# Finding the biaxial strain in the (001) plane that gives MgGa4CdO8 (F-43m) a chosen band gap

Runs with PBEsol in GPAW 26.7.0 are used to find the biaxial strain in the (001) plane that brings the band gap of MgGa4CdO8 (F-43m) to 2.085 eV, within 0.006 eV. These calculations use structures previously relaxed with PBE. The choice is limited to -2, -1, 0, +1 and +2 %, since runs are possible only there.

The first run, at 0 %, gives 2.068 eV.
The result lies below the target, and one run cannot tell which way to move. Trying −1 % gives 2.087 eV.
That lies close enough to the target of 2.085 eV, and the search stops here.
Between the runs, exactly 2.085 eV corresponds to about −0.89 %.